We determine the thickness of a film with (110) faces at which the mean nearest-neighbour distance of NbN (I4_1md) reaches 2.120 Å to within 0.002 Å, using PBEsol calculations in VASP. The settings considered here are limited to 4.1, 5.1, 6.1 and 7.1 Å.

A first run is performed at 4.1 Å and gives 2.075 Å. With the extreme setting yielding an insufficient value in the first run, the remaining candidates all lie on a single side. The subsequent calculation at 5.1 Å returns 2.111 Å. The last step moved in the right direction but not far enough, so the next run is at 6.1 Å, further along. It gives 2.120 Å. The target is reproduced within the tolerance, and the search terminates at this point.